The task is to determine the share of Th replaced by Hf that brings the Debye temperature of ThPd3 (P6_3/mmc) to 271.42 K within 5.00 K. All runs use MACE-MPA-0 in MACE. The accessible settings are limited to 0, 25, 50 and 75 %.

The first run, at 25 %, gives 281.03 K. The result is above the target. A second run at 50 % is needed to see which way to go, and it gives 286.99 K. The step increased the deviation. Going the other way, to 0 %, gives 257.54 K. The results for the adjacent settings 0 % and 25 % enclose 271.42 K, yet each lies outside the tolerance. The closest result belongs to 25 % and amounts to 281.03 K. Joining the two results by a straight line gives an estimate of about 15 % for the target.